The aim was to find the share of Sb replaced by P at which GaSb (zinc blende) attained a lattice parameter a of 5.69 Å within 0.04 Å. Calculations were performed with PET-OMat-S in UPET. Only the settings 0, 25, 50, 75 and 100 % were available for the calculations.

The first run, at 50 %, gave 5.87 Å. The first value was too high. To find the direction of change, a run at 0 % was added, yielding 6.22 Å. A linear estimate based on the last two runs gave about 76 %, and the next calculation was made at the nearest setting, 75 %. It gave 5.69 Å. This met the target of 5.69 Å within the tolerance, completing the search after three runs.

All runs described above are listed below in the order in which they were carried out.

| share replaced (%) | a (Å) |
|---|---|
| 50 | 5.87 |
| 0 | 6.22 |
| 75 | 5.69 |